The question is at which pressure the lattice parameter c of VGe2Sb (P3m1) reaches 20.112 Å, within 0.030 Å. We answer it with r2SCAN+D3(BJ) calculations in VASP 6.6.1. The available runs are at 0, 2, 4 and 6 GPa only.

The first run, at 0 GPa, gives 20.406 Å.

So far the result is too high. The physics helps here: pressure usually shortens the lattice parameters. Following that, we run 2 GPa and obtain 20.131 Å. The result matches 20.112 Å within the tolerance, which ends the search after two runs.